# Finding the biaxial strain in the (0001) plane that gives Mg2GeO4 (P-3m1) a chosen strain normal to the plane

The goal is to find the biaxial strain in the (0001) plane that gives Mg2GeO4 (P-3m1) a strain normal to the plane of -0.17 %, within 0.04 %. Calculations with PBE in GPAW are used for this. Results can be computed for -1, -0.5, +0.5 and +1 %, but not for any other setting.

The first calculation is at -0.5 %. The result is 0.20 %. So far the result is too high. Since a crystal that is stretched in a plane usually gets thinner across it, the next setting should be +1 %. The run with +1 % gives -0.34 %. I drew a straight line through the last two results. It meets the target at about +0.53 %. The nearest setting is +0.5 %, which gives -0.16 %. The result matches -0.17 % within the tolerance. So the search stops after three runs.